This section looks for the pressure at which the lattice parameter c of ZrRu3N4 (Cmmm) comes to 3.2666 Å (to within 0.0020 Å). The calculations use MACE-MPA-0 in MACE 0.3.16. The choice of settings is limited to 0, 3, 6 and 12 GPa, and no further values can be calculated.

We begin at 0 GPa, which gives 3.2904 Å. So far the result is too high. Given that pressure usually shortens the lattice parameters, the setting on the side indicated is 6 GPa, and it yields 3.2652 Å. That is close enough to the target to count, and the search ends here. If we interpolate between the runs, the value of exactly 3.2666 Å corresponds to about 5.67 GPa.